We want to find, among 12 crystals of two elements, one whose shear modulus is 31.5 GPa to within 1.0 GPa. Each candidate is calculated in turn with TPSS in VASP 6.6.1. Below is the volume per atom of every candidate as obtained in earlier calculations.

```
candidate,volume per atom (Å³)
MgAg3 (Cu3Au type),17.46
AlSb (zinc blende),29.91
InAs (zinc blende),29.27
InP (zinc blende),26.34
WS3 (ReO3 type),25.60
AlN (zinc blende),10.55
AlSb (wurtzite),29.90
NaCl (rock salt),22.94
SnSe (rock salt),27.48
SnTe (rock salt),32.60
AlP (zinc blende),20.69
KI (rock salt),47.34
```

The choice is guided by a pattern seen in earlier results for crystals of two elements: a larger volume per atom mostly comes with a lower shear modulus.

Starting with WS3, the shear modulus is 42.5 GPa.

The target lies below this value. The next crystal should have a larger volume per atom, and InAs, at 29.27 Å³, is chosen. Its result is 24.9 GPa.

Fitting a straight line through the two most recent results gives a volume per atom of about 27.89 Å³, and the nearest remaining candidate, SnSe at 27.48 Å³, yields 28.9 GPa.

Below target. The next choice is InP, with a smaller volume per atom of 26.34 Å³. Its result is 30.8 GPa.

That matches the target of 31.5 GPa closely enough, and this crystal is the one the search was after.